Calculations with PBEsol in the unnamed plane-wave code are used to find, among 10 crystals that contain titanium, one whose density equals 6.884 g/cm³ within 0.050 g/cm³. One candidate is calculated at a time.

The mean atomic mass of each candidate is already known and is listed below.

```
candidate           mean atomic mass (u)
HfTiSi4 (P2_1/m)                   56.45
ZrTi3N4 (P-6m2)                    36.36
Sr3Ti2RuO9 (P-3m1)                 40.24
Sr2HfTiO6 (Pmm2)                   49.76
Ti3CdN (Pm-3m)                     54.00
ZrHf3Ti4Si8 (Pm)                   65.18
HfTiMo2Si8 (Pm)                    53.58
TiTaRu2 (P4/mmm)                  107.74
ZrHf2TiO8 (C222)                   52.01
Ti3O5 (Cmcm)                       27.95
```

In earlier results for crystals that contain titanium, the density was mostly higher when the mean atomic mass was higher. This tendency is used to select among the candidates.

For ZrTi3N4, the first crystal calculated, the density is 6.083 g/cm³.

Too low, so the search moves to a higher mean atomic mass. Sr3Ti2RuO9, with 40.24 u, gives 5.661 g/cm³.

For Sr3Ti2RuO9, the value departed from the target against expectation, which indicates that the mean atomic mass is not the only relevant factor. Since the result is below target, HfTiMo2Si8 is chosen for its higher mean atomic mass of 53.58 u. It gives 6.150 g/cm³.

On a straight line through the last two points, the target corresponds to a mean atomic mass of approximately 73.60 u. The nearest remaining crystal, ZrHf3Ti4Si8 (65.18 u), gives 6.888 g/cm³.

This value lies within the tolerance, which identifies the crystal sought. The search stops after four runs.